A search among sheets that contain tellurium for a specified interlayer binding energy

Which of 12 sheets that contain tellurium has an interlayer binding energy of 0.22 J/m², within 0.01 J/m²? The interlayer binding energy is calculated for one candidate at a time with PET-OMat-S+D3(BJ) in UPET 0.3.1.

Previous calculations give the following layer spacings for the candidates.

```
candidate                           form  layer spacing (Å)
BiSbTeSe2        turned 180°, Se over Sb             9.8403
WTeS                  parallel, S over W             6.4295
MnBi2Te4         turned 180°, Te over Te            14.5479
ZnSnTe2    turned 180°, Te over a hollow             8.0203
MoTeS                parallel, Te over S             7.0054
GaTe          parallel, Te over a hollow             8.2098
WTeSe         parallel, Te over a hollow             6.6489
BiAsTeSe2           parallel, Te over Bi             9.7200
GaInTeS     turned 180°, S over a hollow             8.0817
Sb2Te2Se   parallel, Se over a deeper Te             9.7831
Bi2TeSe2         turned 180°, Se over Bi             9.9159
Bi2Te3              parallel, Te over Bi            10.4753
```

In earlier results for sheets that contain tellurium, the layer spacing and the interlayer binding energy mostly move in opposite directions, so that a larger layer spacing tends to accompany a lower interlayer binding energy. This informs the choice of candidate.

The first candidate is WTeS, with an interlayer binding energy of 0.59 J/m². Since the value exceeds the target, the next candidate has a larger layer spacing. This is Bi2Te3 (10.4753 Å), which yields 0.36 J/m². The value lies above the target. Moving to a larger layer spacing, the next choice is MnBi2Te4 (layer spacing: 14.5479 Å), with the result 0.22 J/m². This is the crystal that was sought, and the search ends here.